### Search over biaxial strain in the (0001) plane for a target effective hole mass of WMoSe3S (P3m1)

The aim is to find the biaxial strain in the (0001) plane at which WMoSe3S (P3m1) has an effective hole mass of 0.719 mₑ, within 0.009 mₑ. Each run is a GFN1-xTB calculation in tblite. Runs are possible at -1.5, 0, +1.5 and +3 % only.

At −1.5 %, the result is 0.889 mₑ. Because the first run sat at the edge of the range and its value was too high, the search can only move in one direction. 0 % is next and yields 0.835 mₑ. From the last two runs, a linear estimate gives roughly +3.2 %. The closest setting that can be used is +3 %. It yields 0.715 mₑ. That meets the target of 0.719 mₑ. Search complete.